Locating a wanted minimum direct gap among crystals of two elements

The task in this entry is to find, among 9 crystals of two elements, one whose minimum direct gap is 0.5 eV within 0.1 eV. Each candidate is calculated separately with RPBE in the unnamed code. I list the mean nearest-neighbour distance of each candidate as found in earlier calculations.

\begin{tabular}{lrr}
\hline
candidate & structure & mean nearest-neighbour distance (Å) \\
\hline
AlAs & wurtzite & 2.4966 \\
MnTe & NiAs type & 2.9154 \\
ZrO2 & P4\_2/mnm & 2.1264 \\
ZrO2 & Pca2\_1 & 2.0779 \\
LaAs & P6\_3/mmc & 3.0390 \\
ZrO2 & I4\_1/amd & 2.0959 \\
LaAs & zinc blende & 2.9761 \\
AlAs & zinc blende & 2.4992 \\
BAs & zinc blende & 2.0963 \\
\hline
\end{tabular}

For crystals of two elements, earlier results show that a smaller minimum direct gap mostly comes with a larger mean nearest-neighbour distance. This guides my choice among the candidates. A first calculation, for ZrO2 (I4_1/amd), gives a minimum direct gap of 4.1 eV. Too high. I therefore pick LaAs (P6_3/mmc), whose mean nearest-neighbour distance is larger at 3.0390 Å, and obtain 0.5 eV. This crystal fits 0.5 eV, and it ends the search after two runs.